Target: a volume per atom of 13.15 Å³ (within 0.03 Å³) for BiFeO3 (R3c). The biaxial strain in the (0001) plane is varied and each setting is calculated with PBE in VASP. Calculations are available only at 0, +1, +2 and +3 %.

First run: 0 %, giving 12.77 Å³. So far the value is too low. It is known that stretching a crystal usually gives it more volume. Accordingly +1 % is tried next and yields 12.95 Å³. The last two results, joined by a straight line, point to about +2.1 %. At +2 %, the nearest setting, the result is 13.13 Å³. This is within the tolerance of the target, and the search ends after three runs.